Task: among 12 antimony-doped crystals, identify one whose change in volume per atom is 1.706 % to within 0.070 %. The change in volume per atom is obtained with PBEsol calculations in VASP 6.6.1, one crystal at a time. The candidates and their distances to the site's neighbours, as found in earlier calculations, are given in the table.

| candidate | crystal structure | defect | mean distance to neighbours (Å) |
|---|---|---|---|
| SiSn3O8 | R-3 | Sb-doped, cell of 24 atoms | 2.122 |
| Si7Ge | R3m | Sb-doped, cell of 32 atoms | 2.558 |
| LaOs4P12 | Im-3 | Sb-doped, cell of 34 atoms | 2.520 |
| Ca4Te3Se | Pm-3m | Sb-doped, cell of 32 atoms | 3.222 |
| Mg2ZnCdTe4 | P3m1 | Sb-doped, cell of 32 atoms | 3.017 |
| TiPt6Si2 | P-6 | Sb-doped, cell of 27 atoms | 2.751 |
| Si3SnC4 | P3m1 | Sb-doped, cell of 32 atoms | 2.116 |
| V3Si | Pm-3n | Sb-doped, cell of 32 atoms | 2.709 |
| MgCd5TeSe5 | Cm | Sb-doped, cell of 36 atoms | 2.853 |
| HgTe | wurtzite | Sb-doped, cell of 36 atoms | 2.720 |
| In5As2P3 | R3m | Sb-doped, cell of 30 atoms | 2.762 |
| GeNi2O4 | spinel | Sb-doped, cell of 28 atoms | 2.007 |

Earlier results suggest that, for antimony-doped crystals, a larger distance to the site's neighbours usually comes with a smaller change in volume per atom, so we choose accordingly.

We begin with Sb-doped V3Si, which gives 1.984 %. The value is too high. Moving to a larger distance to the site's neighbours, Sb-doped MgCd5TeSe5 (2.853 Å) gives 1.699 %. This crystal therefore meets the requirement, which ends the search.